TiSnTe4 (P2/m): finding the strain along [010] under uniaxial stress that gives a wanted density

We looked for the strain along [010] under uniaxial stress at which the density of TiSnTe4 (P2/m) comes to 6.56 g/cm³, allowing a tolerance of 0.01 g/cm³. Each run used PBE+D3(BJ) in the unnamed plane-wave code. Bear in mind that we can only look at -2, -1, 0, +1 and +2 %, since those are the settings for which runs can be done here.

The search begins at -2 %, which gives 6.60 g/cm³. The value so far is too high. Since stretching a crystal usually lowers its density, the next setting to try is -1 %, which gives 6.57 g/cm³. The search is finished: the result lies within the tolerance, reached in two runs.